At what biaxial strain in the (0001) plane does the volume per atom of Pb6SeS5 (P-3m1) come to 28.124 Å³, within 0.060 Å³? To answer this, we ran calculations with PET-OMat-S in UPET 0.3.1 at a sequence of settings. The calculations could only be carried out at -2.4, -1.2, 0, +1.2 and +2.4 %, so the answer has to be read from these settings.

At 0 %, the first calculation returned 27.531 Å³. The value obtained so far was too low, and since stretching a crystal usually gives it more volume, the search moved to +1.2 %, which gave 27.823 Å³.

A straight line through the last two runs reaches the target at about +2.4 %. The nearest available setting is +2.4 %, and the run there gave 28.103 Å³. This lies within the tolerance, so the search ended here after three runs.